The question is at which thickness of a hydrogen-capped film with (110) faces the minimum direct gap of SiGe (zinc blende) reaches 1.133 eV, within 0.070 eV. We answer it with PBEsol calculations in VASP 6.6.1. Any run has to use one of 3.9, 7.8, 11.7 and 15.7 Å. Settings in between are not available.

Starting from 3.9 Å, we obtain 2.091 eV. The first run used an end of the available range and gave a value above the target. Only settings on one side remain, so 11.7 Å is run next. It gives 0.878 eV.

Since 3.9 Å and 11.7 Å bracket the target, the next run is at 7.8 Å, between them: 1.141 eV. That lands within the tolerance around the target 1.133 eV, and we stop.